At what biaxial strain in the (001) plane does the density of Ti5NiSi2B (Amm2) come to 4.863 g/cm³, within 0.006 g/cm³? Calculations with CHGNet 0.3.0 in the chgnet package answer this. The available settings are limited to -1, 0, +1 and +2 %.

At 0 %, the first calculation yields 4.847 g/cm³. Our current value is too low, and stretching a crystal usually lowers its density. The search therefore moves to -1 %, which gives 4.875 g/cm³. Here the search finds no suitable setting. Neighbours -1 % and 0 % give results on either side of 4.863 g/cm³, and both are outside the tolerance. The best we can do is -1 %, at 4.875 g/cm³. Interpolating in a straight line between the two results, the target would be reached at about -0.6 %.